# Matching a wanted density of states near the Fermi level among films that contain ruthenium

I had 13 films that contain ruthenium and wanted one with a density of states near the Fermi level of 0.34 states/eV per atom, give or take 0.03 states/eV per atom. Using r2SCAN in the unnamed plane-wave code, I calculated the density of states near the Fermi level for one candidate after another.

Before choosing, it helps to look at the mean nearest-neighbour distance of the candidates, which earlier calculations have already supplied. The table below gathers them.

| candidate | crystal structure | film | mean nearest-neighbour distance (Å) |
|---|---|---|---|
| Ti2FeRu(110) | – | 8 Å, Ru at the surface | 2.528 |
| Co2Ir7Ru5Si14(110) | – | 15 Å, Co at the surface | 2.439 |
| LuRuB4(010) | Pbam | 17.1 Å | 1.950 |
| V2CoRuGe2(100) | Pmn2_1 | 5.7 Å | 2.354 |
| NiRu4(10-10) | – | 12 Å, Ni at the surface | 2.565 |
| CoRuMoB4(001) | – | 12 Å, Ru at the surface | 1.960 |
| ThRu2Ge2(100) | I4/mmm | 8.5 Å | 2.549 |
| RuSi(110) | CsCl type | 12.3 Å | 2.470 |
| Zr3RuW2Si3(010) | – | 12 Å, Si at the surface | 2.591 |
| IrRuSi2(110) | P4/mmm | 14.8 Å | 2.463 |
| Al5Cu3Ru2(100) | C2/m | 6.1 Å | 2.461 |
| Al3CoRu2(100) | Cmmm | 4.1 Å | 2.492 |
| TaNb2Ru4W(010) | – | 12 Å, W at the surface | 2.597 |

Earlier results for films that contain ruthenium show that those with a larger mean nearest-neighbour distance mostly have a higher density of states near the Fermi level, and I used this to guide my choice. The first candidate is TaNb2Ru4W(010), and its density of states near the Fermi level comes out as 0.78 states/eV per atom. The result is above the target, so I picked V2CoRuGe2(100), whose mean nearest-neighbour distance is smaller at 2.354 Å. It gives 0.89 states/eV per atom. With V2CoRuGe2(100), the value went the wrong way despite the rule of thumb. Clearly the mean nearest-neighbour distance is not the whole story, and the search continues. Since the value is too high, I chose CoRuMoB4(001), with a mean nearest-neighbour distance of 1.960 Å, which is smaller. The result is 0.32 states/eV per atom. So this is the crystal the search was meant to find.